Which of 10 crystals that contain mercury has a shear modulus of 27.09 GPa, within 0.30 GPa? The shear modulus is calculated with Stillinger-Weber in LAMMPS 22 Jul 2025, one candidate at a time. Earlier calculations give the volume per atom of each candidate, as listed in the table below.

| candidate | structure | volume per atom (Å³) |
|---|---|---|
| Hg4TeSe3 | Cm | 29.5 |
| ZnCd2Hg3Te6 | P3m1 | 32.8 |
| Cd4HgTe2Se3 | Cm | 30.1 |
| CdHg3Te3Se | Cm | 32.2 |
| Zn2Cd3HgTe6 | Cm | 32.0 |
| Zn3HgTe3Se | R3m | 28.1 |
| ZnHg3Te4 | P-43m | 32.3 |
| Zn3HgSe4 | Cm | 24.0 |
| ZnCdHgTe3 | Cc | 31.9 |
| Cd4HgTe3Se2 | R3m | 31.4 |

Among crystals that contain mercury, a larger volume per atom mostly goes with a lower shear modulus, according to earlier results. We use this to choose the next candidate.

For the first candidate, Hg4TeSe3, the calculation gives 17.22 GPa.

The result is below the target. We therefore turn to a crystal with a smaller volume per atom, namely Zn3HgSe4 (24.0 Å³), and obtain 27.29 GPa.

This is the crystal we were looking for, so the search ends here.